Which of the films that contain tungsten has the ionisation energy I want?

I had 10 films that contain tungsten and wanted one with an ionisation energy of 5.741 eV, give or take 0.100 eV. Using PBE in SIESTA, I calculated the ionisation energy for one candidate after another. I used crystal structures that had already been relaxed with PBEsol. I started from earlier calculations, which provide the band gap of every candidate, as listed below.

```
candidate,crystal structure,film,band gap (eV)
TiWO5(100),Pmn2_1,7.6 Å,2.1
RuWO4(001),P-42_1m,5.7 Å,0.4
Zn3W3Se4O8(001),–,"7 Å, Se at the surface",0.3
MnWO4(001),P2/c,5.0 Å,1.8
WPbO4(001),I4_1/a,6.0 Å,2.6
Zn3W3S4O8(001),–,"7 Å, S at the surface",1.9
AlWN2(11-20),P3m1,5.9 Å,0.4
ZnWO4(001),–,"7 Å, O at the surface",2.2
WSiO4(110),I4_1md,4.3 Å,0.7
WO3(100),P4/ncc,10.5 Å,1.4
```

Among films that contain tungsten, earlier results suggest that a larger band gap mostly goes with a higher ionisation energy. That gave me a way to choose.

The search opens with RuWO4(001), whose ionisation energy turns out to be 5.150 eV. That is too low, so next comes a crystal with a larger band gap: WSiO4(110), with 0.7 eV. It gives 5.791 eV. That value is what I was looking for, so the search ends with this crystal.